For Ta4WC5 (Immm), where does the volume per atom hit 11.00 Å³, to within 0.05 Å³, as we vary the share of Ta replaced by Hf? We find out with PBEsol in GPAW 26.7.0. Now, runs can be done at 0, 25, 50, 75 and 100 %, but not at any other setting.

Our opening run at 100 % yields 11.78 Å³. The first run lay at the limit of the available settings, and its value is too high. Of the settings left, 50 % is taken next. The result is 11.25 Å³.

Drawing a straight line through the last two points puts the target near 26 %, so we go to 25 %, the closest available setting, and get 11.03 Å³. This lands close enough to 11.00 Å³, so we are done after three runs.